**Target lattice parameter a for TaN (WC type): search over share of N replaced by O**

The share of N replaced by O is sought at which TaN (WC type) has a lattice parameter a of 2.9389 Å, to within 0.0007 Å. The lattice parameter a is calculated with PET-MAD-S 1.6 using UPET. Runs can be performed at 0, 5.56, 12.5 and 25 %, and at no other setting.

A first calculation at 25 % gives 2.9248 Å. The first run used the extreme setting at one end of the available range, and its value was already too low. Only settings on one side of it could therefore raise the value, and the next run used 5.56 %, which gave 2.9373 Å. Moving further in the same direction, the next run at 0 % gives 2.9392 Å, since the last step was not sufficient. The deviation from the target is within the tolerance. The search therefore ends. Between the runs, the interpolated setting for exactly 2.9389 Å is about 0.88 %.

The following table summarizes every run described in the text, in the sequence in which it was performed.

```
share replaced (%),a (Å)
25,2.9248
5.56,2.9373
0,2.9392
```